### Selection of a crystal with a given shear modulus from crystals that contain molybdenum

This page records a search among 10 crystals that contain molybdenum for a shear modulus of 152.09 GPa, within 4.00 GPa. Each candidate is calculated in turn with PBEsol in the unnamed plane-wave code. From earlier calculations, the following values of formation energy are available for the candidates:

```
candidate           formation energy (eV/atom)
HfVMo2 (P2/m)                            0.045
TiMoSi (Fmmm)                           -0.606
Hf2TiMoN4 (I4/mmm)                      -1.477
MoSiGe (I4mm)                           -0.400
NbMo2 (CdI2 type)                       -0.087
NbMoSi (P3m1)                            0.047
TaIr2Mo5 (P-4m2)                        -0.174
NbWMo2 (Heusler)                        -0.110
Ta2WMoP4 (Pmm2)                         -0.822
Ti2RuMoN2 (Imm2)                        -0.878
```

Previous calculations on crystals that contain molybdenum mostly show a lower shear modulus for those with a higher formation energy. The search was guided accordingly.

The first candidate is NbMo2, for which 102.63 GPa is obtained.

The result is below the target. Ta2WMoP4, whose formation energy is lower (-0.822 eV/atom), is calculated next, and 141.07 GPa is obtained.

Fitting a straight line to the last two results gives a formation energy of about -1.033 eV/atom. So Ti2RuMoN2 is next, at -0.878 eV/atom. Its result is 126.32 GPa.

With Ti2RuMoN2, the result moved away from the target instead of toward it. The formation energy is evidently not all that counts, and further candidates are tried. Since the value is too low, a lower formation energy is looked for. Hf2TiMoN4 (-1.477 eV/atom) is chosen and gives 154.04 GPa.

With 154.04 GPa, Hf2TiMoN4 lies within the tolerance, and the search ends after four runs.